The search covers 9 crystals that contain platinum. The goal is a density of states near the Fermi level of 0.53 states/eV per atom within 0.01 states/eV per atom, calculated for each candidate in turn with PBEsol in GPAW. The crystal structures were relaxed with rev-vdW-DF2 before these calculations.

Here is the known mean atomic mass of each candidate.

| candidate | mean atomic mass (u) |
|---|---|
| PtReTe4 (P2/m) | 148.62 |
| VPt2Se6 (P-3m1) | 101.66 |
| PtReSe4 (P2/m) | 116.20 |
| TiPt2Se3S3 (P3m1) | 85.68 |
| VPt2Se3S3 (P3m1) | 86.02 |
| PtTeSe (P-6m2) | 133.88 |
| PtWSe4 (P2/m) | 115.80 |
| PtSnTe4 (P2/m) | 137.36 |
| HfPtTe4 (P2/m) | 147.33 |

We pick candidates with a simple rule that holds for crystals that contain platinum: a higher mean atomic mass usually comes with a higher density of states near the Fermi level. For PtReSe4, the first candidate, you obtain 0.60 states/eV per atom. To bring the value down, you take VPt2Se6, with a lower mean atomic mass (101.66 u), and obtain 0.40 states/eV per atom. A straight line through the last two results puts the target at a mean atomic mass of about 111.11 u. Of the candidates left, PtWSe4 comes nearest with 115.80 u, and it gives 0.53 states/eV per atom. That matches the target of 0.53 states/eV per atom, and the search ends after three runs.